The search covers 13 crystals of space group P4/mmm, looking for a volume per atom of 13.674 Å³ within 0.500 Å³. I calculated the volume per atom for one candidate at a time, with rSCAN in VASP.

The mean atomic mass of every candidate was known beforehand. Here it is:

```
candidate,mean atomic mass (u)
YInN2,57.94
LaYAl2O6,37.78
TaO2F,57.99
CoNiRu2,79.94
InAu,155.89
Mg4PbAs2P2,57.36
ScGaN2,35.67
CdHgO2,86.25
NiRu,79.88
BaAl2SnO6,40.60
AuBi,202.97
BaSc2ZrO6,41.45
NbNi2Rh,78.30
```

For crystals of space group P4/mmm, earlier results suggest a trend: the mean atomic mass and the volume per atom tend to rise together, so those with a higher mean atomic mass mostly have a larger volume per atom. This guides which one to pick.

The search begins with InAu. Its volume per atom is 20.687 Å³.

The value is too high. Going to a lower mean atomic mass leads to CoNiRu2 at 79.94 u, which gives 12.320 Å³.

Drawing a straight line through the last two points, the target should lie near a mean atomic mass of 92.23 u. The closest remaining candidate is CdHgO2 at 86.25 u, which gives 13.822 Å³.

This is close enough to the target of 13.674 Å³, so the search ends here, after three runs.